## Value of the biaxial strain in the (001) plane for a chosen density in ScMnNi2P2 (Pmn2_1)

For ScMnNi2P2 (Pmn2_1), the biaxial strain in the (001) plane is sought at which the density comes to 6.07 g/cm³ within 0.01 g/cm³. The runs use PBEsol in VASP. Calculations are available only at the following settings: 0, +1, +2 and +3 %.

At 0 %, the first run yields 6.22 g/cm³. The result is too high, and because stretching a crystal usually lowers its density, the next setting is +1 %. It yields 6.14 g/cm³. By a linear estimate, the target lies at about +1.9 %. The next run uses the nearest available setting, +2 %, and gives 6.06 g/cm³. The target of 6.07 g/cm³ is thus met within the tolerance, and the search stops here.